# Effect of strain along [110] under uniaxial stress on the band gap of ZnSe (zinc blende), with a target value in view

The aim is to find the strain along [110] under uniaxial stress at which ZnSe (zinc blende) has a band gap of 2.084 eV, to within 0.010 eV. I use HSEsol in VASP. The geometries come from an earlier relaxation with r2SCAN. Runs are available at 0, +1.5, +3 and +4.5 % and at no other settings.

Starting at 0 %, I get 2.283 eV.

My first run used the setting at one end of the range, and its result came out too high. That leaves only settings on one side, so I ran +3 % next, which gives 2.145 eV.

The linear estimate from the last two runs is about +4.3 %. I run the closest setting, +4.5 %, and get 2.079 eV.

This result lies within the tolerance of the target, and I stop after three runs.